The biaxial strain in the (0001) plane that brings the minimum direct gap of W3MoS8 (R3m) to 1.536 eV ± 0.010 eV is sought, using PBE+D3(BJ) in VASP 6.6.1. Only the following settings are available for runs: -2.25, -1.5, -0.75 and 0 %.

The first run, at 0 %, gives 1.645 eV.

The first run already used a setting at the end of the range, and its value came out too high. That leaves only the settings on one side of it, so the next run uses -0.75 %. It gives 1.562 eV.

Not far enough yet. A run further on, at -1.5 %, gives 1.508 eV.

Look at -1.5 % and -0.75 %. No other setting lies between them. The target of 1.536 eV falls between their results. But both results miss the tolerance. So the search ends with -0.75 % as the closest, at 1.562 eV. Drawing a straight line between the two results gives about -1.11 %.